**A search among films that contain sulfur for a given minimum direct gap**

The question here is which of 12 films that contain sulfur has a minimum direct gap of 1.78 eV, within 0.10 eV, where the minimum direct gap is calculated with LDA in SIESTA 5.4.2 one candidate at a time.

From previous calculations we already know the mean nearest-neighbour distance of each candidate. These values are listed here.

```
candidate       crystal structure                    film  mean nearest-neighbour distance (Å)
CaSO4(001)                   Cmcm                  10.5 Å                               1.6206
Pb2TeS(010)                     –   8 Å, S at the surface                               2.9470
K2SCl2O5(010)                   –  11 Å, S at the surface                               1.7885
MgCdTeS(11-20)                R3m                   6.5 Å                               2.5027
CaMgS2(10-10)                R-3m                   4.5 Å                               2.5599
MgSnCS(11-20)                 R3m                   3.8 Å                               2.1403
Ge2TeS(11-20)                 R3m                   4.0 Å                               2.5358
HfSO(001)                   P2_13                   5.6 Å                               2.0817
CdHgSeS(11-20)               P3m1                   8.5 Å                               2.5067
Cd2TeS(110)                     –   9 Å, S at the surface                               2.5680
MgZnSeS(11-20)               P3m1                  16.1 Å                               2.3798
CaPbTeS(11-20)                  –   9 Å, S at the surface                               2.8280
```

Since earlier results for films that contain sulfur show that those with a larger mean nearest-neighbour distance mostly have a smaller minimum direct gap, we let the mean nearest-neighbour distance guide which candidate comes next. A first calculation for K2SCl2O5(010) gives a minimum direct gap of 3.35 eV. That is too high, so a crystal with a larger mean nearest-neighbour distance is next: HfSO(001), whose mean nearest-neighbour distance is 2.0817 Å. It gives 2.60 eV. Fitting a straight line through the two most recent results gives a mean nearest-neighbour distance of about 2.4023 Å, and the nearest remaining candidate, MgZnSeS(11-20) at 2.3798 Å, yields 2.36 eV. Because the result is too high, we choose Ge2TeS(11-20) next, whose mean nearest-neighbour distance of 2.5358 Å is larger. Its value is 0.96 eV. A straight line through the last two results puts the target at a mean nearest-neighbour distance of about 2.4444 Å. Of the remaining candidates, MgCdTeS(11-20) comes nearest with 2.5027 Å, and it gives 1.99 eV. The target lies below this value. The next crystal should have a larger mean nearest-neighbour distance, and CdHgSeS(11-20), at 2.5067 Å, is chosen. Its result is 1.43 eV. The search is closed without a match. In the course of six runs, the computed results and the search rule together indicated that the crystal we want should have a mean nearest-neighbour distance between 2.5027 Å and 2.5067 Å, yet none of the candidates still left to try has a mean nearest-neighbour distance in that span. The closest we came was with MgCdTeS(11-20), at 1.99 eV.